## Which of the films that contain nitrogen meets a set band gap

Using SIESTA 5.4.2 with WC, we calculate the band gap of 15 films that contain nitrogen one at a time, until one reaches 1.164 eV within 0.070 eV.

For each candidate, the mean nearest-neighbour distance from earlier calculations is as follows.

| candidate | crystal structure | film | mean nearest-neighbour distance (Å) |
|---|---|---|---|
| Si3N4(0001) | P6_3/m | 4.4 Å | 1.6820 |
| AlIn2N3(100) | – | 10 Å, In at the surface | 1.9791 |
| MgZn2N2(11-20) | P-3m1 | 9.9 Å | 1.9471 |
| ZrN(10-10) | NiAs type | 8.2 Å | 2.2303 |
| TiMoN(110) | I4_1md | 7.4 Å | 1.9854 |
| MgSnN2(11-20) | P-6m2 | 3.7 Å | 2.1139 |
| SrLi4N2(110) | I4_1/amd | 6.7 Å | 2.0075 |
| Y2Si3N4O3(100) | P-42_1m | 7.6 Å | 1.7380 |
| In2PN(11-20) | P3m1 | 5.8 Å | 2.2354 |
| AlInSbN(11-20) | P3m1 | 5.8 Å | 2.1216 |
| In3As2N(100) | Imm2 | 8.0 Å | 2.3144 |
| Ta3N5(001) | Cmcm | 10.2 Å | 1.9509 |
| CdCN2(110) | I-42d | 13.8 Å | 1.4766 |
| ScInN2(110) | P4/mmm | 6.8 Å | 2.2346 |
| ScAlInN3(100) | – | 10 Å, Sc at the surface | 1.9720 |

Earlier results for films that contain nitrogen show that those with a larger mean nearest-neighbour distance mostly have a smaller band gap. This guides the choice of candidates.

1. For ZrN(10-10), the first candidate, the result is 0.000 eV.
2. Below target, so we choose a smaller mean nearest-neighbour distance. MgZn2N2(11-20) (1.9471 Å) gives 0.399 eV.
3. Too low. Moving to a smaller mean nearest-neighbour distance, we try Si3N4(0001) (1.6820 Å) and get 1.130 eV.

With 1.130 eV, Si3N4(0001) reaches the target of 1.164 eV. This took three runs.